## Finding the thickness of a film with (110) faces at which CuPtO2 (Pmna) reaches the wanted mean nearest-neighbour distance

We look for the thickness of a film with (110) faces at which CuPtO2 (Pmna) has a mean nearest-neighbour distance of 1.9000 Å, within 0.0020 Å. All runs use PBEsol in VASP 6.6.1. Runs are possible only at 4.9, 6.6, 8.2 and 9.9 Å.

Starting at 9.9 Å gives 1.9344 Å. Since the first run, at an extreme setting, came out too high, settings on only one side are left. Next: 6.6 Å, giving 1.9173 Å. Still short of the target after a step in the right direction. The next run, at 4.9 Å, gives 1.8993 Å. This is close enough to the target, and the search ends after three runs.